Tuning the change in volume per atom of BaTiCuO4 (I4mm) by pressure

For BaTiCuO4 (I4mm), the question is which pressure gives a change in volume per atom of -3.675 % within 0.200 %. Each run is a PBEsol calculation in VASP 6.6.1. The entries for this crystal cover 2, 4, 6 and 8 GPa and no other settings.

A first calculation at 4 GPa yields -2.529 %.

Since the result exceeds the target and a single run cannot show the direction, 8 GPa is tried next. The result is -4.726 %.

Drawing a straight line through the last two runs puts the target near 6.1 GPa. The closest available setting is 6 GPa, which gives -3.655 %.

The result meets the target of -3.675 % within the tolerance. The search is complete.